Selection of crystals that contain magnesium by elastic constant C12

The search seeks, among 12 crystals that contain magnesium, one with an elastic constant C12 of 101.68 GPa to within 4.00 GPa, calculating each candidate in turn with HSE06 in the unnamed plane-wave code.

Earlier calculations give the following volumes per atom for the candidates.

```
candidate            volume per atom (Å³)
MgS (wurtzite)                       22.7
BaMgAl3 (I-4m2)                      25.1
MgSe (rock salt)                     20.4
Y3MgO (Pm-3m)                        22.6
MgTiN2 (P3m1)                        10.8
MgSn3C4N8 (R-3m)                     14.9
MgO (wurtzite)                       11.8
Mg2C (antifluorite)                  13.2
Y3Mg2Al (P-3m1)                      25.9
MgHfN2 (P3m1)                        12.4
MgTe (rock salt)                     26.1
Mg2Sc6C (Fm-3m)                      21.9
```

Candidates are selected according to a trend among crystals that contain magnesium: earlier results show that a larger volume per atom mostly goes with a lower elastic constant C12.

The first candidate, BaMgAl3, gives an elastic constant C12 of 27.52 GPa. Too low, so the search turns to a smaller volume per atom, choosing MgSe (20.4 Å³), which gives 36.87 GPa. Since the value is too low, Mg2C follows, with its smaller volume per atom of 13.2 Å³. The result is -0.66 GPa. Contrary to the rule of thumb, Mg2C departs further from the target, showing that volume per atom does not decide alone. To raise the result, MgTiN2, with a smaller volume per atom of 10.8 Å³, is calculated next: 203.04 GPa. From the last two results, a linear estimate gives a volume per atom of about 12.0 Å³. The closest candidate left is MgO (11.8 Å³), which gives 103.89 GPa. This meets the target of 101.68 GPa within the tolerance, so the crystal is the one looked for.